At what biaxial strain in the (0001) plane does W2MoO9 (P-3m1) attain a density of 5.87 g/cm³, to within 0.01 g/cm³? Calculations with PBE in Quantum ESPRESSO are used to answer this. Calculations are available only at the following settings: 0, +1.2, +2.4 and +3.6 %.

The initial setting is 0 %. This gives 6.00 g/cm³.

The result up to this point is too high. Given that stretching a crystal usually lowers its density, the setting +2.4 % is examined next. It gives 5.88 g/cm³.

The target of 5.87 g/cm³ is thereby met within the tolerance, and the search stops here.